We seek the biaxial strain in its plane at which ZrSeS (single layer) attains a mean nearest-neighbour distance of 2.5763 Å, within 0.0020 Å, using PBEsol calculations in GPAW. Calculations are, however, available only at -1.5, 0, +1.5 and +3 %, so the answer must be drawn from these settings alone.

The calculation at +3 % returns 2.6097 Å. It is known that stretching a crystal usually moves its atoms apart. As the result obtained so far is too high, the search moves accordingly to 0 %, where the value is 2.5868 Å. Drawing a straight line through the two most recent results, one expects the target at roughly −1.4 %. At −1.5 %, the nearest available setting, the value is 2.5758 Å. This falls within the tolerance, and the search concludes after three runs.